**Screening point defects in crystals that contain oxygen by defect formation energy**

Here the search runs over crystals, not settings: 11 point defects in crystals that contain oxygen, each calculated in turn with r2SCAN+rVV10 in the unnamed plane-wave code, until one has a defect formation energy of 15.6 eV within 0.6 eV. Earlier calculations give the outward shift of the neighbours of each candidate:

| candidate | crystal structure | defect | mean outward shift of neighbours (Å) |
|---|---|---|---|
| ZrHfGe2O8 | I-4 | Ge vacancy (site 1 of 2), cell of 23 atoms | 0.12 |
| SiGeO4 | Cmmm | Ge-on-Si antisite, cell of 24 atoms | 0.06 |
| HfTi3O8 | Immm | Ti vacancy (site 1 of 2), cell of 35 atoms | 0.29 |
| MgZn2O3 | Cm | Zn-on-Mg antisite (site 2 of 2), cell of 36 atoms | 0.01 |
| Zn2SiO4 | I-42d | Si vacancy, cell of 27 atoms | 0.19 |
| ZrHfO4 | I4_1/a | Zr-on-Hf antisite, cell of 24 atoms | 0.01 |
| ZrHf3O8 | P-4m2 | Zr-on-Hf antisite (site 2 of 2), cell of 48 atoms | 0.01 |
| YTaO4 | P2/c | Y vacancy, cell of 23 atoms | 0.14 |
| NiO2 | P-3m1 | O vacancy, cell of 26 atoms | -0.01 |
| Ba2ScPbO6 | Fm-3m | Ba vacancy, cell of 29 atoms | 0.10 |
| CrO3 | Ama2 | Cr vacancy, cell of 31 atoms | -0.29 |

We can use a trend from earlier results: in point defects in crystals that contain oxygen, a larger outward shift of the neighbours usually comes with a higher defect formation energy.

The first candidate is the Zr-on-Hf antisite in ZrHfO4, with a defect formation energy of 0.1 eV.

The result is below the target, so we move to a larger outward shift of the neighbours. The crystal the Ti vacancy in HfTi3O8, at 0.29 Å, gives 15.2 eV.

That is close enough to the target of 15.6 eV, so this crystal is the answer.